This search looks for a crystal among 13 crystals of four elements whose formation energy comes to -0.49 eV/atom, to within 0.10 eV/atom. Each is calculated in turn with MACE-MPA-0 in MACE. For each candidate, mean nearest-neighbour distance is already known from earlier calculations:

| candidate | structure | mean nearest-neighbour distance (Å) |
|---|---|---|
| In3SbAsP | Imm2 | 2.68 |
| In3SbAsP | Cm | 2.64 |
| LiZn3SbO6 | R-3c | 2.01 |
| Co3PtSi2Ge2 | Amm2 | 2.40 |
| VMnAlB2 | C2/m | 2.03 |
| AlGa7As6N2 | R3m | 2.28 |
| Zr2HfNbO8 | I-42m | 2.04 |
| TiTaMoC3 | P3m1 | 2.18 |
| Li2TaOsS6 | R3 | 2.33 |
| SrCaTi2O6 | Amm2 | 2.03 |
| LaFePS | P4/nmm | 2.55 |
| Zr2HfSiO8 | I-4 | 1.90 |
| LuYSc2O6 | Imm2 | 2.12 |

For crystals of four elements, a larger mean nearest-neighbour distance has mostly gone with a higher formation energy in earlier results. That trend steers the selection.

1. Run 1, LiZn3SbO6: -1.54 eV/atom.
2. The result is below target, so TiTaMoC3, with a larger mean nearest-neighbour distance of 2.18 Å, is next. It gives -0.52 eV/atom.

That matches the target of -0.49 eV/atom, so this crystal is the answer. Search closed after two runs.